# Finding the share of K replaced by Rb that gives KNbO3 (R3m) a chosen density

The question is: what share of K replaced by Rb brings the density of KNbO3 (R3m) to 4.6 g/cm³, to within 0.1 g/cm³? The calculations use r2SCAN in the unnamed code. Runs can be done at 0, 33.3, 66.7 and 100 %, and at no other setting.

The first run, at 100 %, gives 5.5 g/cm³.

The result of the first run, made at the edge of the range of settings, was above the target. This leaves settings on one side only. Of these, 66.7 % is run next, with the result 5.2 g/cm³.

A linear estimate from the last two runs puts the target near 0 %. We use the closest available setting, 0 %. It gives 4.6 g/cm³.

This lies within the tolerance around the target, and the search is complete after three runs.